Objective: identify which of 9 films that contain gallium has a surface energy of 0.739 J/m², within 0.060 J/m². The surface energy is calculated for one candidate at a time with r2SCAN in VASP 6.6.1. The mean nearest-neighbour distance of each candidate, known from earlier calculations, is listed below.

```
candidate,crystal structure,film,mean nearest-neighbour distance (Å)
AlGa5N6(10-10),P31m,4.8 Å,1.86
Sc5GaN6(010),C2/m,4.7 Å,2.16
GaAs(110),zinc blende,6.1 Å,2.44
GaIn2Sb3(010),Imm2,6.8 Å,2.75
Ga2O3(0001),R-3c,4.5 Å,1.82
Al2GaAsP2(11-20),P3m1,3.9 Å,2.30
AlGa4Sb2As3(11-20),R3m,8.3 Å,2.50
Ga2In3P5(100),C2,13.5 Å,2.43
Al2GaInN4(010),Cm,6.5 Å,1.87
```

Selection rule, valid for films that contain gallium: a larger mean nearest-neighbour distance mostly indicates a lower surface energy, according to earlier results.

Candidate 1: Ga2In3P5(100). Calculated surface energy: 1.223 J/m².

Above target. Selecting a larger mean nearest-neighbour distance: AlGa4Sb2As3(11-20), mean nearest-neighbour distance 2.50 Å, result 0.576 J/m².

Linear estimate: target at mean nearest-neighbour distance ≈ 2.48 Å. Nearest remaining candidate: GaAs(110), mean nearest-neighbour distance 2.44 Å. Result: 0.765 J/m².

This is the crystal that was looked for. No further candidates are examined.